This search goes through 12 crystals of four elements to find one whose maximum zone-centre phonon frequency without LO shift is 641 cm⁻¹, within 20 cm⁻¹. Candidates are run one at a time with SevenNet-0 in SevenNet 0.13.0.

We already have the mean atomic mass for all candidates, as listed here.

\begin{tabular}{lr}
\hline
candidate & mean atomic mass (u) \\
\hline
Na3CaLuSe4 (P-43m) & 67 \\
TiMo2CN2 (P-6m2) & 47 \\
NiIrSiGe (P4mm) & 88 \\
Ba2CaZr3O9 (P-3m1) & 49 \\
Nb4Cr4CN3 (Amm2) & 53 \\
ScAl2RuO6 (R3) & 30 \\
Ca2ZrTiO6 (R3m) & 32 \\
LaYZnO4 (I4mm) & 51 \\
KCrAs2O7 (C2) & 32 \\
ZnBeHg2Te4 (Pmm2) & 123 \\
Mg2HfSnO6 (R3) & 44 \\
HfMoCN (R3m) & 75 \\
\hline
\end{tabular}

Among crystals of four elements, a higher mean atomic mass has mostly gone with a lower maximum zone-centre phonon frequency without LO shift in earlier results, and the search uses this to choose the next candidate. We start with NiIrSiGe, which gives 264 cm⁻¹. Since the value is too low, we pick Ca2ZrTiO6, whose mean atomic mass is lower at 32 u. The calculation gives 836 cm⁻¹. A straight line through the last two results puts the target at a mean atomic mass of about 51 u. Of the candidates left, LaYZnO4 comes nearest (51 u), and it gives 650 cm⁻¹. That settles it after three runs: this crystal is the one we were looking for.